We calculate the maximum zone-centre phonon frequency without LO shift of 12 crystals of space group P-6m2 one by one with PBEsol in the unnamed code until one lands within 20.00 cm⁻¹ of 90.24 cm⁻¹. Earlier calculations give the volume per atom of each candidate, as listed below.

| candidate | volume per atom (Å³) |
|---|---|
| In2AgAuO4 | 14.6 |
| InCu2Sn | 18.1 |
| ZrHf3N4 | 11.5 |
| Sc2Cl3F3 | 15.5 |
| TaWSi2 | 15.2 |
| Ir3Ru3W2 | 14.1 |
| Ba2Ag2AsP | 25.9 |
| Al3Ag | 16.3 |
| Ba6InAg | 40.7 |
| TiTaSi2 | 15.1 |
| W2Mo3N5 | 10.0 |
| BaBi | 43.9 |

Within crystals of space group P-6m2, a larger volume per atom mostly means a lower maximum zone-centre phonon frequency without LO shift, as earlier results show. This trend steers the selection.

1. We start with Sc2Cl3F3, which gives 404.86 cm⁻¹.
2. That is too high, so the next candidate has a larger volume per atom: Ba6InAg, at 40.7 Å³. It gives 94.62 cm⁻¹.

With 94.62 cm⁻¹, Ba6InAg satisfies the target of 90.24 cm⁻¹. We stop after two runs.